Tuning the surface energy relative to the bulk and H2 of SiSn (R-3m) by thickness of a hydrogen-capped film with (10-11) faces

SiSn (R-3m): which thickness of a hydrogen-capped film with (10-11) faces gives a surface energy relative to the bulk and H2 of 0.24 J/m², to within 0.01 J/m²? Calculations with MACE-MPA-0 in MACE 0.3.16 should answer this. Only 3.6, 7.1, 10.7 and 14.3 Å can be run, and nothing else is available.

Starting at 10.7 Å gives 0.26 J/m².

That is above the target. With only one point the direction is unclear, so a second run at 3.6 Å, giving 0.36 J/m².

The value moved the wrong way. Switched to the opposite side, 14.3 Å, which gives 0.24 J/m².

That meets the target of 0.24 J/m² within tolerance. No further runs needed.